For BaSrZr2O6 (Pmm2), I look for the biaxial strain in the (001) plane that brings the minimum direct gap to 4.186 eV, with a tolerance of 0.020 eV. Each run is an LAK calculation in VASP 6.6.1. All structures come from an earlier relaxation with r2SCAN. The settings at which I am able to carry out runs are -1.5, -0.75, 0, +0.75 and +1.5 %.

I begin at 0 %, which gives 4.256 eV. The value is too high. With only one run I cannot tell in which direction to move, so I try +1.5 % next and obtain 4.123 eV.

A linear estimate based on the last two runs gives about +0.79 %. Since +0.75 % is the nearest setting available, I run it and find 4.188 eV. This is within the tolerance, so the search ends here.

I collect every run described above in the following table, in the order in which they were made.

| strain (%) | minimum direct gap (eV) |
|---|---|
| 0 | 4.256 |
| 1.5 | 4.123 |
| 0.75 | 4.188 |